Candidate search for a specified density among crystals that contain zirconium

Calculations with revTPSS in VASP were run on one candidate at a time to find which of 12 crystals that contain zirconium had a density of 8.271 g/cm³, within 0.300 g/cm³. Each candidate is listed below with its mean atomic mass, which was known before the search.

```
candidate           mean atomic mass (u)
ZrOs (CsCl type)                     141
SrZrN2 (R-3m)                         52
ZrWN2 (P-6m2)                         76
ZrHfSi2O8 (I-4)                       38
ZrHfN2 (P4/mmm)                       74
ZrAl3 (Cu3Au type)                    43
ZrTe (zinc blende)                   109
Zr3BiN (Cmcm)                         99
ZrHf3O8 (P-42m)                       63
ZrHf3N4 (Pm-3m)                       85
ZrO2 (Pnma)                           41
KScZr2O6 (Amm2)                       36
```

In earlier results for crystals that contain zirconium, a higher density was mostly found where the mean atomic mass was higher. This trend guided the search. For the first candidate, SrZrN2, the calculated density was 5.879 g/cm³. Being too low, the value called for a crystal with a higher mean atomic mass. ZrHfN2, at 74 u, was chosen and gave 10.515 g/cm³. The last two results, joined by a straight line, suggested a mean atomic mass of about 63 u. The next run was therefore for ZrHf3O8, at 63 u, and gave 9.434 g/cm³. The search ended without a match. Based on the results so far and the rule that guided the search, the wanted crystal was expected to have a mean atomic mass between 52 u and 63 u, but none of the untried candidates fell in that range. The closest result was that of ZrHf3O8, at 9.434 g/cm³.